### Search over biaxial strain in the (0001) plane for a prescribed band gap in Na2LiF3 (P-3m1)

Target: a band gap of 6.499 eV (tolerance 0.020 eV) for Na2LiF3 (P-3m1), adjusted through the biaxial strain in the (0001) plane. Method: PBE, VASP 6.6.1. Within this data set, the setting takes the values -2, -1, 0, +1 and +2 % only.

The initial calculation at 0 % yields 6.586 eV. The result lies above the target. A second run at +2 %, needed to establish the direction, gives 6.394 eV. Drawing a straight line through the last two points places the target at about +0.9 %. The run at +1 %, the nearest available setting, gives 6.489 eV. This meets the target within the tolerance, so the search terminates.